We look for the pressure that brings the minimum direct gap of KTi2BiO6 (Fm-3m) to 2.21 eV (tolerance 0.01 eV), calculating with r2SCAN in GPAW. The available settings are 0, 2, 4, 6 and 8 GPa, and no others.

Run one is at 4 GPa and yields 2.25 eV. The value is above the target. To see which way the setting acts, we try 8 GPa and get 2.34 eV.

Going by a straight line through the last two results, the target should be near 2.2 GPa. At 2 GPa, the nearest setting, we get 2.21 eV. That is within the tolerance, so the search stops here.